The exercise asked which of 12 crystals that contain molybdenum had a formation energy of −0.25 eV/atom, within 0.03 eV/atom. The formation energy was calculated with PBE in VASP 6.6.1, one candidate at a time. Before any runs were made, the mean atomic mass of every candidate was available, and the table listed it.

```
candidate             mean atomic mass (u)
Hf9FeMo4 (P6_3/mmc)                    146
AlMoN2 (P3m1)                           38
VCo4Mo (C2/m)                           64
Mn12Re12WMo4 (I-43m)                   119
HgMoSbN (P3m1)                         108
Pd6MoSi6 (P6/mmm)                       69
Zr9NiMo4 (P6_3/mmc)                     90
TaCrMo4N6 (P3m1)                        58
Ta3ZnMo3Ge (R3)                        121
NbMoS3 (P2_1/m)                         57
Ta2NbMoS8 (Pmmm)                        67
CrMo3B3 (Cmcm)                          53
```

The choice was guided by earlier results for crystals that contain molybdenum: among them, a higher mean atomic mass mostly came with a higher formation energy.

We began with NbMoS3 and obtained −0.92 eV/atom. Since the value was below the target, the search moved to a higher mean atomic mass with Mn12Re12WMo4, at 119 u, which gave −0.07 eV/atom. Drawing a straight line through the last two results, we estimated that the target lay at a mean atomic mass of about 106 u. The closest remaining candidate was HgMoSbN (108 u), which gave 0.56 eV/atom. The calculation for HgMoSbN moved the result away from the target. The rule of thumb had not held here, so mean atomic mass could not be the whole story, and we went on. Being too high, the result led to the choice of TaCrMo4N6, a crystal with a lower mean atomic mass of 58 u, which yielded −0.50 eV/atom. From the last two results, a linear estimate gave a mean atomic mass of about 70 u. Of those not yet calculated, Pd6MoSi6 was nearest at 69 u. It gave −0.26 eV/atom. This crystal met the target within the tolerance, and the search ended after five runs.